Finding the share of Hg replaced by Cu that gives Hg4TeSe2S (Amm2) the wanted lattice parameter c

At which share of Hg replaced by Cu does the lattice parameter c of Hg4TeSe2S (Amm2) reach 11.8071 Å, within 0.0200 Å? I ran LDA calculations in VASP 6.6.1 to find out. For this check, the available settings are 0, 6.25, 12.5 and 25 %, so the answer has to come from one of those.

The first calculation, at 0 %, gives 12.2238 Å. The value from the first run is too high, and that run used the end setting of the range. So the only settings worth trying are on the opposite side. With 6.25 % the result is 12.2084 Å.

That moved toward the target but fell short. The next run, at 12.5 %, gives 12.0662 Å. The last two runs, joined by a straight line, hit the target at roughly 23.9 %. 25 % is the nearest setting I can use, and it gives 11.8146 Å. Close enough to the target of 11.8071 Å. Done after four runs.